### Tuning the maximum zone-centre phonon frequency without LO shift of AlRu (CsCl type) by biaxial strain in the (001) plane

For AlRu (CsCl type), we seek the biaxial strain in the (001) plane giving a maximum zone-centre phonon frequency without LO shift of 314.57 cm⁻¹, with a tolerance of 2.00 cm⁻¹, from r2SCAN calculations carried out in VASP. Calculations are available only at -2.4, -1.2, 0, +1.2 and +2.4 %.

The calculation at -1.2 %, the starting point, gives 336.12 cm⁻¹. The value is too high. One run cannot indicate the direction, so we add a second run at -2.4 %, which gives 347.57 cm⁻¹.

A straight line through the last two runs reaches the target at about +1.1 %. The nearest available setting, +1.2 %, gives 317.72 cm⁻¹. The last step moved in the right direction but not far enough, so the next run is at +2.4 %, further on. It gives 309.69 cm⁻¹. Although 314.57 cm⁻¹ falls between the results for the adjacent settings +1.2 % and +2.4 %, neither lies within the tolerance. The closest result is 317.72 cm⁻¹, from +1.2 %. A linear estimate between the two places the target at about +1.7 %.